### Selecting from crystals of space group F-43m that contain oxygen by maximum zone-centre phonon frequency without LO shift

We have 15 crystals of space group F-43m that contain oxygen and want one with a maximum zone-centre phonon frequency without LO shift of 1006 cm⁻¹, give or take 9 cm⁻¹. The maximum zone-centre phonon frequency without LO shift is obtained from MACE-MPA-0 calculations in MACE, for one candidate after another.

We already have the volume per atom for each candidate from previous calculations:

| candidate | volume per atom (Å³) |
|---|---|
| CaTiSnPbO6 | 12.9 |
| MgAl4CuO8 | 9.8 |
| SrCaScTcO6 | 12.9 |
| HfSiO4 | 23.4 |
| KLaZrRuO6 | 13.4 |
| Mg4SiGeO8 | 10.1 |
| KCaNbSnO6 | 13.4 |
| BaSrTiRuO6 | 12.9 |
| CaZrSnPbO6 | 14.2 |
| ZnCdNi4O8 | 10.8 |
| MgCr4O8 | 11.2 |
| MgSc4CdO8 | 12.8 |
| BaNaTiBiO6 | 13.9 |
| KBaHfNbO6 | 14.1 |
| SrHfNbPbO6 | 14.1 |

Earlier results for crystals of space group F-43m that contain oxygen show that those with a larger volume per atom mostly have a higher maximum zone-centre phonon frequency without LO shift. This guides the choice of the next candidate.

1. We calculate Mg4SiGeO8 first and obtain 745 cm⁻¹.
2. That is too low, so next we take a crystal with a larger volume per atom: KBaHfNbO6, whose volume per atom is 14.1 Å³. It gives 800 cm⁻¹.
3. To bring the value up, we pick HfSiO4, whose volume per atom of 23.4 Å³ is larger. This yields 1001 cm⁻¹.

The search is therefore over: this crystal meets the requirement.